Among 11 crystals that contain manganese, we search for one with a density of states near the Fermi level of 0.517 states/eV per atom within 0.020 states/eV per atom, calculating each candidate separately with revTPSS in VASP 6.6.1.

The volume per atom of each candidate is known from earlier calculations and is listed in the table below.

| candidate | structure | volume per atom (Å³) |
|---|---|---|
| MnNi3 | Cu3Au type | 10.823 |
| Mn2FeSnC | P4/mmm | 11.331 |
| MnPd | CsCl type | 14.614 |
| MnPt3 | Cu3Au type | 14.568 |
| MnCoS | half-Heusler | 12.953 |
| MnCoTe | half-Heusler | 16.048 |
| MnFe | CsCl type | 10.715 |
| MnCu3 | Cu3Au type | 11.978 |
| MnFeNiPd | P4mm | 12.550 |
| MnBi | NiAs type | 22.182 |
| MnGe2 | I4/mcm | 14.208 |

For crystals that contain manganese, a larger volume per atom mostly goes with a lower density of states near the Fermi level, as earlier results show. We use this to choose.

A first calculation on MnCoTe returns 0.398 states/eV per atom.

To bring the value up, the next candidate has a smaller volume per atom: MnGe2 (14.208 Å³). It returns 0.511 states/eV per atom.

This is the crystal we were looking for, so the search ends.